Finding the share of Ba replaced by Sr at which Ba2S3 (I4_1md) reaches a given lattice parameter c

The task is to determine at which share of Ba replaced by Sr the lattice parameter c of Ba2S3 (I4_1md) comes to 15.6004 Å within 0.0800 Å. Each run is a PBEsol calculation in VASP. The setting cannot be varied freely here, because results can be obtained at 0, 25, 50, 75 and 100 % and at no other values.

We begin at 100 % and obtain 15.1313 Å. The value from the first run, made at an extreme setting, is too low. Because no setting lies further out on that side, the search must turn toward the others, and the next run, with 50 %, gives 15.3812 Å.

A straight line through the last two runs reaches the target at about 6 %. The nearest available setting is 0 %, and it gives 15.9143 Å. Drawing a straight line through the last two results, we expect the target near 29 %. We therefore run at 25 %, the closest setting available, and obtain 15.7780 Å. The search therefore ends without a setting that satisfies the tolerance. Between the neighbouring settings 25 % and 50 % the result passes through the target of 15.6004 Å, but neither run lands close enough to it. The best we can offer is 25 %, with 15.7780 Å. Interpolating linearly between the two results, we would expect to reach the target at about 36 %.